# Search over pressure for a wanted mean nearest-neighbour distance of Cu2AgSn (F-43m)

Calculations with PET-OMat-S in UPET determine the pressure that brings the mean nearest-neighbour distance of Cu2AgSn (F-43m) to 2.7523 Å within 0.0070 Å. Only the settings 0, 4, 8 and 16 GPa are available for runs.

First run at 0 GPa gives 2.7706 Å. As pressure usually brings the atoms closer together, a value that is too high points to 4 GPa. That run gives 2.7354 Å. Neither 0 GPa nor 4 GPa, the two settings whose results enclose 2.7523 Å, is within tolerance. 4 GPa is closer, giving 2.7354 Å. A straight line between them places the target at approximately 2.1 GPa.